### Searching crystals that contain zirconium for a target formation energy

Out of 12 crystals that contain zirconium, we look for one with a formation energy of -3.509 eV/atom, within 0.100 eV/atom, and compute the formation energy one candidate at a time with r2SCAN in the unnamed plane-wave code. From earlier calculations we already have the volume per atom of each candidate, and we put them in a table.

\begin{tabular}{lrr}
\hline
candidate & structure & volume per atom (Å³) \\
\hline
Zr4CN3 & Cmmm & 12.32 \\
ZrTa2NbSi2 & Fmm2 & 16.79 \\
SrCaZrSnO6 & F-43m & 13.61 \\
Zr3Au4 & R-3 & 19.58 \\
Zr4Se3S & Pm-3m & 19.86 \\
Zr3TeS2 & R32 & 20.18 \\
ZrIn & P4/nmm & 23.20 \\
Zr3HfSi3Ge & Pm & 17.75 \\
Zr3HfO8 & I-42m & 11.25 \\
Zr3TiO8 & Pm-3m & 10.56 \\
ZrTi2WN2 & Amm2 & 13.06 \\
ZrSe2 & P2\_1/c & 23.83 \\
\hline
\end{tabular}

Earlier results for crystals that contain zirconium show that those with a larger volume per atom mostly have a higher formation energy. We use that to pick which candidate to try.

1. First up is ZrTi2WN2. It comes out at -1.096 eV/atom.
2. That lands too high. We choose Zr3TiO8, which has a smaller volume per atom of 10.56 Å³, and get -3.496 eV/atom.

This crystal fits -3.509 eV/atom, and the search ends here after two runs.